This search looks for the share of P replaced by As giving GaP (zinc blende) a density of 5.1 g/cm³, with a tolerance of 0.1 g/cm³. Each run is an LDA calculation in SIESTA 5.4.2. Worth bearing in mind that runs are limited to 0, 25, 50, 75 and 100 %.

Starting at 100 %, the result is 5.3 g/cm³. Value too high on the first run, at the limit of the range. With only one side left to try, 50 % is the obvious next step. It returns 4.8 g/cm³. By a linear estimate the target sits at about 80 %, so the next run is at the nearest available setting, 75 %. Result: 5.1 g/cm³. Inside the tolerance, so no further runs are needed. Three runs in all.